At which biaxial strain in the (0001) plane does the mean nearest-neighbour distance of TaNb3C3 (R3m) reach 2.208 Å, within 0.001 Å? We answer this with calculations using r2SCAN in the unnamed plane-wave code. The runs are limited to 0, +0.5, +1 and +1.5 %.

The first setting tried is 0 %. It yields 2.197 Å. The last result was too low. The next step follows from the fact that stretching a crystal usually moves its atoms apart. We therefore try +1 %. The run gives 2.205 Å. A linear estimate from the last two runs points to about +1.38 %. We take the nearest setting, +1.5 %. The result is 2.208 Å. The result agrees with 2.208 Å within the tolerance. The search ends after three runs.